## Screening films that contain tungsten by surface energy

Which of 13 films that contain tungsten has a surface energy of 1.0 J/m², within 0.1 J/m²? I calculate the surface energy with SevenNet-l3i5 in SevenNet, one candidate at a time.

Earlier calculations give the mean nearest-neighbour distance of each candidate, listed in the table below.

| candidate | crystal structure | film | mean nearest-neighbour distance (Å) |
|---|---|---|---|
| WMo2(110) | I4/mmm | 6.7 Å | 2.66 |
| TiW2(100) | Fmmm | 9.5 Å | 2.62 |
| WMoN2(11-20) | P3m1 | 8.8 Å | 1.98 |
| Ti2NbWO8(001) | Immm | 6.8 Å | 1.90 |
| HfWO4(010) | Cmmm | 10.5 Å | 2.03 |
| HfW5N6(10-10) | P-31m | 13.0 Å | 2.14 |
| Ni3W2Si(10-10) | P6_3/mmc | 4.1 Å | 2.38 |
| WMo(100) | Cmmm | 9.4 Å | 2.67 |
| WSi2(110) | I4/mmm | 11.3 Å | 2.54 |
| W2Mo5(110) | C2/m | 4.3 Å | 2.49 |
| NbW(010) | Cmme | 4.6 Å | 2.70 |
| W3Si5Ge(010) | Fmm2 | 6.9 Å | 2.53 |
| W3Mo2(010) | Fmmm | 9.0 Å | 2.69 |

For films that contain tungsten, earlier results suggest that the surface energy is mostly higher where the mean nearest-neighbour distance is larger. I let this guide the search.

1. I begin the search with Ti2NbWO8(001) and obtain a surface energy of 0.4 J/m².
2. To bring the value up, I go to a crystal with a larger mean nearest-neighbour distance: HfWO4(010) (2.03 Å). It gives 1.0 J/m².

So this is the crystal the search was after, and I stop here.